We look for the share of Sn replaced by Pb at which Sn (I4_1/amd) has a density of 10.953 g/cm³, within 0.200 g/cm³, and run PBEsol calculations in the unnamed plane-wave code to find it. A run is possible at 0, 25, 50, 75 and 100 %, and at no setting in between or beyond.

Starting at 25 %, the calculation gives 8.318 g/cm³. Too low, but one run leaves the direction unknown. We therefore run at 0 %, which yields 7.326 g/cm³. A straight line through the last two runs reaches the target at about 91 %. The nearest available setting is 100 %, which gives 11.027 g/cm³. The target, 10.953 g/cm³, is reached within the tolerance, and the search stops.